On the pressure required for a given lattice parameter c in InAuO (Cmme)

This page records a search for the pressure that brings the lattice parameter c of InAuO (Cmme) to 3.8065 Å (tolerance 0.0400 Å), using PBE+D3 as implemented in GPAW. Only the following settings can be computed: 0, 3, 6, 9 and 12 GPa.

Starting at 0 GPa, the calculation returns 4.8659 Å. The result up to this point is too high. Given that pressure usually shortens the lattice parameters, the setting 6 GPa is taken next, and it gives 4.0598 Å. The last two runs, joined by a straight line, point to approximately 7.9 GPa. At 9 GPa, the closest available setting, the value is 3.9201 Å. From a linear estimate based on the last two runs, about 11.4 GPa is expected to give the target. The calculation is therefore run at 12 GPa and returns 3.8278 Å. This result is close enough to the target, within the stated tolerance, and the search ends at this point.